Here we have 11 crystals that contain lead, and we look for one with a Young's modulus of 221.65 GPa, within 5.00 GPa. The Young's modulus is calculated for one candidate at a time with MACE-MPA-0 in MACE. The table below lists the formation energy for each candidate, taken from earlier calculations.

| candidate | structure | formation energy (eV/atom) |
|---|---|---|
| Ni2AuPb | Heusler | 0.14 |
| YPbPO | P4/mmm | −1.29 |
| Mg10CdPb | P-62m | −0.03 |
| HfPbO3 | cubic perovskite | −2.71 |
| Si5Sn2Pb | Cm | 0.21 |
| Si6GePb2C7 | P3m1 | 0.37 |
| TiRuPb2O6 | P4/mmm | −1.76 |
| SiPbO3 | cubic perovskite | −1.88 |
| SrSn2PbO6 | Amm2 | −1.95 |
| Cd3PbTe4 | Pm-3m | −0.32 |
| InPbO3 | cubic perovskite | −1.08 |

Here is a helpful pattern from earlier results: among crystals that contain lead, the Young's modulus mostly falls as the formation energy rises. So we let the formation energy guide our choice.

For SrSn2PbO6, the first one we try, the Young's modulus is 183.02 GPa.

The value is below the target. We move to a lower formation energy and pick HfPbO3, with −2.71 eV/atom, which gives 222.42 GPa.

This is the one we were after, with the target of 221.65 GPa met, and the search ends after two runs.